A series of PBE calculations in PySCF was undertaken to establish the strain along [11-20] under uniaxial stress at which the band gap of WMoS4 (P-6m2) lies within 0.006 eV of 0.897 eV. Prior to these calculations, the crystal structures had been relaxed with rev-vdW-DF2. Runs are possible at 0, +1, +2 and +3 % and at no other settings.

The initial run was made at +2 % and produced 0.839 eV. The result lies below the target. Since one run alone does not indicate the direction of change, a further calculation was performed at +3 %. It gave 0.761 eV. A linear estimate from the last two results places the target at about +1.3 %. The run was made at +1 %, the closest setting available, and yielded 0.900 eV. This value agrees with the target of 0.897 eV within the tolerance, and the search ends here.